Using VASP 6.6.1 at the PBE level, we search for the biaxial strain in the (0001) plane at which the density of Sc2Te2Se (P-6m2) equals 4.64 g/cm³ within 0.02 g/cm³. In the present work, only the settings -2, -1, 0, +1 and +2 % were accessible to calculation.

An initial calculation at 0 % yields 4.56 g/cm³.

The value obtained so far is too low. Since stretching a crystal usually lowers its density, the next run used -2 %, which gave 4.73 g/cm³.

A linear estimate based on the last two runs places the target near -0.9 %. The closest available setting is -1 %, which yields 4.64 g/cm³.

This falls within the tolerance, and the search is accordingly concluded.